Among 8 crystals that contain zinc, one with a band gap of 1.6 eV is wanted, to within 0.1 eV. The band gap is obtained for each candidate in turn with LDA, using SIESTA 5.4.2. The geometries were taken from an earlier relaxation with PBEsol.

For every candidate, the mean atomic mass is known in advance:

| candidate | structure | mean atomic mass (u) |
|---|---|---|
| BaSrZn2S2O2 | Amm2 | 56 |
| TiZnIr2 | P4/mmm | 124 |
| MgZnIn4O8 | F-43m | 48 |
| Mg3ZnGe4O12 | C2 | 31 |
| ZnBeSe2 | P3m1 | 58 |
| Mg2ZnNiSn2 | R3m | 68 |
| Mg3Zn2O5 | C2/m | 28 |
| Zn2TeS | R3m | 73 |

Previous work on crystals that contain zinc shows that a higher mean atomic mass usually goes with a smaller band gap. Within crystals that contain zinc, this serves as a guide when choosing which candidate to calculate. Beginning with Mg2ZnNiSn2, the result is 0.0 eV. This is too low, so the next candidate has a lower mean atomic mass: Mg3Zn2O5, with 28 u. It gives 2.6 eV. On a straight line through the two latest results, the target corresponds to a mean atomic mass of about 43 u. Among the remaining candidates MgZnIn4O8 is nearest, with 48 u. Its value is 1.6 eV. Being within the tolerance, this crystal satisfies the search, and no further candidates are examined.